Among 12 crystals of three elements, the crystal with a volume per atom of 13.1 Å³, within 0.6 Å³, was searched for by calculating candidates individually with PET-OMat-S in UPET. The following table gives the known mean atomic mass of each candidate.

| candidate | mean atomic mass (u) |
|---|---|
| HfNbN2 (P-6m2) | 75 |
| YAgSi (P-62m) | 75 |
| VCo4Ru5 (P4/mmm) | 79 |
| SnSeS (Imma) | 77 |
| TiSi2C3 (I-4m2) | 23 |
| Hf2SiN3 (C2/m) | 71 |
| LuCd2Pt (P4/mmm) | 149 |
| Ga2Cd3Pt3 (Pm) | 133 |
| V5SnN6 (C2/m) | 38 |
| Cd3HgTe4 (Cm) | 131 |
| BaCu2Se2 (I4/mmm) | 84 |
| LuPtBi (half-Heusler) | 193 |

Earlier data for crystals of three elements suggest that the mean atomic mass and the volume per atom vary together: where the mean atomic mass is higher, the volume per atom is mostly larger as well. The choice of candidates followed this pattern.

We began with LuCd2Pt, for which the volume per atom was calculated to be 20.9 Å³.

With the result above the target, the search moved to BaCu2Se2, whose mean atomic mass is lower at 84 u, and obtained 21.9 Å³.

The calculation for BaCu2Se2 moved the result in the wrong direction, showing that other factors besides the mean atomic mass play a part. The search went on. Since the value was too high, V5SnN6 was calculated next, its mean atomic mass of 38 u being lower. The result was 9.6 Å³.

A linear estimate based on the two latest results puts the target near a mean atomic mass of 51 u. The nearest remaining candidate is Hf2SiN3, with 71 u, which yielded 10.6 Å³.

To raise the value, a candidate with a higher mean atomic mass was selected. VCo4Ru5, with 79 u, gave 12.8 Å³.

As the value lies within the tolerance, this is the crystal sought, found after five runs.